I sought the share of Al replaced by In at which the density of AlN (wurtzite) comes to 4.6 g/cm³ with a tolerance of 0.2 g/cm³, running PET-MAD-S 1.6 calculations in UPET at several settings. Calculations are available only at the following settings: 0, 25, 50, 75 and 100 %.

A first calculation at 50 % yields 5.5 g/cm³. This is too high. Since one run does not tell me in which direction to move, I made a second run at 0 %, which gives 3.3 g/cm³. A linear estimate from the last two results places the target near 30 %. I therefore ran at 25 %, the closest setting available, which gives 4.5 g/cm³. This lies within the tolerance of the target, so I end the search here, after three runs.